Our question is simple to state: what biaxial strain in the (001) plane brings the mean nearest-neighbour distance of ZnCdO2 (P-4m2) to 2.0259 Å, to within 0.0006 Å? Calculations with PET-MAD-S 1.6 in UPET will tell us. Runs are available at -2.4, -1.2, 0, +1.2 and +2.4 % and at no other settings.

We start at -1.2 % and get 2.0292 Å.

It helps to recall that stretching a crystal usually moves its atoms apart. With the value too high, this points us toward -2.4 %, which gives 2.0260 Å. That result is close enough to 2.0259 Å, and we can stop.